We search for the strain along [001] under uniaxial stress that sets the mean nearest-neighbour distance of SiGe3 (P-4m2) to 2.4538 Å within 0.0006 Å. Each run uses PBE in VASP 6.6.1. Calculations are available only at -1, 0, +1 and +2 %.

The first run, at 0 %, gives 2.4460 Å. The current result is too low. It is known that stretching a crystal usually moves its atoms apart. This points to +2 %, which yields 2.4542 Å. This is within the tolerance, so no further run is needed.